This section looks for the biaxial strain in its plane that gives HfSeS (single layer) a mean nearest-neighbour distance of 2.578 Å, allowing a tolerance of 0.001 Å. The calculations were carried out with PBEsol in VASP. It should be said that runs could only be carried out at -1, 0, +1 and +2 %, and no intermediate settings were considered.

A first run was made at 0 %, and the result is 2.563 Å. It is known that stretching a crystal usually moves its atoms apart. As the result up to this point was too low, this pointed towards +1 %, which gave 2.570 Å. A straight line through the last two runs reaches the target at about +2.1 %. The nearest available setting is +2 %, which gives 2.578 Å. This is close enough to 2.578 Å to meet the tolerance, and so the search ended.